Matching a wanted defect formation energy within oxygen vacancies

We search 8 oxygen vacancies for a defect formation energy of 4.06 eV, within 0.20 eV. Each candidate is calculated in turn with PBEsol in VASP 6.6.1. The table below gives the maximum shift of a host atom of every candidate. These values come from earlier calculations.

```
candidate  crystal structure                                               defect  max. shift of a host atom (Å)
Sn3PbO8                 Cmmm            O vacancy (site 2 of 3), cell of 23 atoms                          0.712
Sr2HfTiO6               I4/m            O vacancy (4-fold site), cell of 29 atoms                          0.109
K2CoSe2O6               R-3m                          O vacancy, cell of 32 atoms                          0.273
Mg2ZrO4                 Imma  O vacancy (next to 2 Mg and 2 Zr), cell of 27 atoms                          0.124
TiGeO4                  Cmmm  O vacancy (next to 1 Ge and 2 Ti), cell of 23 atoms                          0.692
HfSiGe2O8               Cmmm  O vacancy (next to 2 Ge and 1 Si), cell of 23 atoms                          0.250
TiSnPb2O6               Amm2            O vacancy (site 4 of 5), cell of 29 atoms                          0.314
Li3Ti8O16              P-4m2            O vacancy (site 4 of 4), cell of 26 atoms                          0.087
```

Earlier work on oxygen vacancies shows a trend. A larger maximum shift of a host atom mostly comes with a lower defect formation energy. The next candidate is chosen with this in mind.

The search begins with the O vacancy in K2CoSe2O6, which gives a defect formation energy of 2.42 eV. Too low. The next candidate should have a smaller maximum shift of a host atom. The O vacancy in Li3Ti8O16, at 0.087 Å, gives 6.12 eV. A straight line through the last two results puts the target at a maximum shift of a host atom of about 0.191 Å. Of the crystals left, the O vacancy in HfSiGe2O8 comes nearest, with 0.250 Å. It gives 4.32 eV. The search aimed at 4.06 eV. From the results and the guiding rule, the maximum shift of a host atom of the wanted crystal should fall between 0.250 Å and 0.273 Å. No untried candidate lies there. The value for the O vacancy in HfSiGe2O8, 4.32 eV, came closest. The search therefore ended without a result.